### Finding a crystal with the wanted transverse speed of sound among crystals of space group Im-3m

Which of 10 crystals of space group Im-3m has a transverse speed of sound of 1.04 km/s, within 0.10 km/s? We calculate the transverse speed of sound one candidate at a time with SevenNet-0 in SevenNet 0.13.0. For each candidate, the mean nearest-neighbour distance from earlier calculations is as follows.

```
candidate    mean nearest-neighbour distance (Å)
Na4Ta3NbO12                               2.1566
Ta7In                                     2.8887
Al7Pt3                                    2.5653
Cs4Sn3PbF12                               2.6012
V3Sb7                                     2.8290
Rb3NaMg4F12                               2.2108
Ba4Sn3PbO12                               2.2715
In4Pt                                     2.7545
Ba4ZrSn3O12                               2.2696
Mn3FeIr12                                 2.6845
```

Earlier results for crystals of space group Im-3m show that those with a larger mean nearest-neighbour distance mostly have a lower transverse speed of sound, which helps choose where to look next.

Our first calculation is for Al7Pt3 and gives 1.63 km/s.

The result is too high, so the next mean nearest-neighbour distance should be larger. Mn3FeIr12 has 2.6845 Å. It gives 1.94 km/s.

With Mn3FeIr12, the result went the wrong way despite the rule of thumb. The mean nearest-neighbour distance is not the whole story, but we continue. Being too high, this points towards a larger mean nearest-neighbour distance. The candidate Ta7In, with a mean nearest-neighbour distance of 2.8887 Å, gives 1.03 km/s.

That fits the target of 1.04 km/s, so this crystal is the answer.